# The entropy at 298 K of crystals of space group Cmcm that contain silicon: locating a match

The task: find, among 11 crystals of space group Cmcm that contain silicon, a crystal whose entropy at 298 K equals 22.96 J/(K·mol of atoms) to within 0.60 J/(K·mol of atoms). PBEsol calculations in VASP handle one candidate at a time. We start from the mean nearest-neighbour distance of the candidates, which earlier calculations provide and the following table shows.

```
candidate  mean nearest-neighbour distance (Å)
TiSi2                                    2.486
Si                                       2.340
ScSi                                     2.583
CaSi                                     2.742
HfSi2                                    2.554
NbSi                                     2.494
ZrSi2                                    2.566
TiSi                                     2.455
SrSi                                     2.845
BaSi                                     2.921
YSi                                      2.703
```

To choose candidates, we use a trend from earlier results: among crystals of space group Cmcm that contain silicon, a larger mean nearest-neighbour distance mostly comes with a higher entropy at 298 K.

The search begins with CaSi and obtains 28.07 J/(K·mol of atoms). Since the value is too high, we choose ScSi, with a smaller mean nearest-neighbour distance of 2.583 Å, and obtain 23.08 J/(K·mol of atoms). With this the target 22.96 J/(K·mol of atoms) is reached, and this crystal is our answer. The search uses two runs.